## Choice of the pressure for a prescribed density of AlAg (Cmmm)

At which pressure does AlAg (Cmmm) attain a density of 7.10 g/cm³ (tolerance 0.03 g/cm³)? This is addressed with PBEsol calculations performed in VASP. Calculations are available only at the following settings: 0, 2.5, 5 and 10 GPa.

The first run, at 0 GPa, gives 6.78 g/cm³.
It is known that pressure raises the density. As the value so far is too low, the search moves to 2.5 GPa, which gives 6.94 g/cm³.
The linear estimate is 5.0 GPa. The nearest setting, 5 GPa, is calculated next and gives 7.09 g/cm³.
This agrees with the target within the tolerance. The search ends after three runs.

The table below lists every run in the sequence in which it was carried out.

```
pressure (GPa)  density (g/cm³)
0                          6.78
2.5                        6.94
5                          7.09
```